## Setting the change in volume per atom of Ba2PbO4 (I4/mmm) by means of pressure

The task is to find the pressure at which the change in volume per atom of Ba2PbO4 (I4/mmm) reaches -12.19 %, within 0.50 %. Calculations with PET-OMat-S in UPET 0.3.1 answer this. Calculations are available only at 5, 10, 15 and 20 GPa.

A first calculation at 10 GPa yields -8.99 %. The target is lower than this. To learn which way to go, a second run is made at 15 GPa. It yields -12.17 %. The result matches the target of -12.19 % within the tolerance. No further run is needed.